Goal: a volume per atom of 13.793 Å³ for BaZr2PbO6 (Amm2), within 0.050 Å³, set by pressure. All runs are r2SCAN calculations in VASP 6.6.1. Runs are possible only at 0, 3, 6, 9 and 12 GPa.

Run 1 is at 0 GPa: 14.790 Å³.

The current value is too high, and pressure lowers the volume per atom. The search therefore moves to 6 GPa. The result there is 14.255 Å³.

A straight-line estimate gives about 11.2 GPa. The nearest setting, 12 GPa, yields 13.811 Å³.

The search ends at 12 GPa: 13.811 Å³ meets 13.793 Å³, after three runs.